## Ti (hcp): solving for the biaxial strain in the (0001) plane that yields a given minimum optical phonon frequency

This search looks for the biaxial strain in the (0001) plane that brings the minimum optical phonon frequency of Ti (hcp) to 134.7 cm⁻¹ within 0.4 cm⁻¹, using VASP 6.6.1 with PBEsol. The settings available for a run are 0, +0.8, +1.6 and +2.4 %, and nothing in between.

We start at 0 % and get 126.7 cm⁻¹.

With the first run at the end of the range already too low, every remaining candidate lies on one side. The workflow picks +1.6 % and obtains 132.1 cm⁻¹.

A straight line through the last two runs reaches the target at about +2.37 %. The nearest available setting is +2.4 %, which gives 134.9 cm⁻¹.

This meets the target within the tolerance. The search took three runs in total.